### Finding a crystal with a target elastic constant C33 among crystals that contain palladium

The task is to find which of 12 crystals that contain palladium has an elastic constant C33 of 148 GPa, within 8 GPa. The elastic constant C33 is calculated for one candidate at a time with PET-OMat-S in UPET. The following table gives the formation energy for each candidate, as obtained in earlier calculations.

| candidate | formation energy (eV/atom) |
|---|---|
| PdRu4 (P-3m1) | 0.02 |
| In3Ni2Au3Pd4 (P3m1) | -0.23 |
| MnFe2Ni7Pd2 (P4mm) | -0.09 |
| Fe4Ni2PdPt (P4/mmm) | -0.11 |
| HfFePd6 (P4/mmm) | -0.49 |
| LaPd2As2 (P4/mmm) | -0.86 |
| Mg2ZnPd (P4/mmm) | -0.43 |
| Y2InPdSn4 (P4/mmm) | -0.56 |
| CoNiPdIrSi8 (R3m) | -0.38 |
| ScPd7As2 (I4/mmm) | -0.59 |
| In2AgAuPd2 (P-6m2) | -0.26 |
| In4NiPd (P4/mmm) | -0.26 |

For crystals that contain palladium, earlier results suggest that the elastic constant C33 is mostly higher when the formation energy is higher. The choice of candidates follows this trend.

1. The first candidate is HfFePd6, and its elastic constant C33 comes out as 225 GPa.
2. The target lies below this result, so the search continues with ScPd7As2, which has a lower formation energy of -0.59 eV/atom. It yields 172 GPa.
3. Since the value is too high, we pick LaPd2As2, whose formation energy is lower at -0.86 eV/atom. The calculation gives 144 GPa.

Since this matches 148 GPa within the tolerance, the search ends with this crystal.